Calculations (PET-MAD-S 1.6+D3(BJ), UPET) are used to find at which pressure the change in volume per atom of ScAlN2 (P3m1) equals -13.3 %, to within 0.5 %. No settings other than 5, 10, 15 and 20 GPa can be run.

A first run at 10 GPa gives -10.0 %. Too high, but one run does not show which way to go. At 5 GPa, -2.8 % is obtained. Moving the other way, to 20 GPa, a value of -13.6 % is obtained. Result accepted: 20 GPa gives -13.6 %, after three runs in all.